**Search for a chosen effective hole mass among crystals that contain cadmium**

An effective hole mass of 0.485 mₑ, within 0.020 mₑ, is sought among 16 crystals that contain cadmium. Candidates are calculated one after another with PBEsol+D3(BJ) in GPAW. The geometries come from an earlier relaxation with PBEsol. The following table shows the minimum direct gap for each candidate, taken from earlier calculations.

```
candidate	minimum direct gap (eV)
BeCdSeS (P3m1)	0.95
MgCd2Se3 (Imm2)	1.09
ZnCdSnTe3 (P3m1)	1.13
MgZnCdTe3 (P3m1)	0.98
MgCdSeS (P3m1)	1.61
MgZn2CdS4 (P3m1)	1.58
Cd4SeS3 (P-43m)	0.86
Cd3Te2Se (Imm2)	0.47
Mg3Zn4CdO8 (Pm)	0.86
MgCd2Te3 (Imm2)	1.18
ZnBeCdTe3 (P3m1)	1.17
Cd3SeS2 (I-4m2)	0.76
MgBeCd2Te4 (P3m1)	1.19
MgCd2S3 (Imm2)	1.66
CdSiAs2 (I-42d)	0.58
CdCO3 (R-3c)	3.67
```

Earlier results for crystals that contain cadmium show that those with a larger minimum direct gap mostly have a larger effective hole mass. This trend guided the choice of candidates. ZnBeCdTe3 is calculated first. Its effective hole mass comes out as 0.253 mₑ. The result is too low. The next crystal, MgCdSeS, has a larger minimum direct gap of 1.61 eV. It yields 0.481 mₑ. This crystal is therefore the one sought.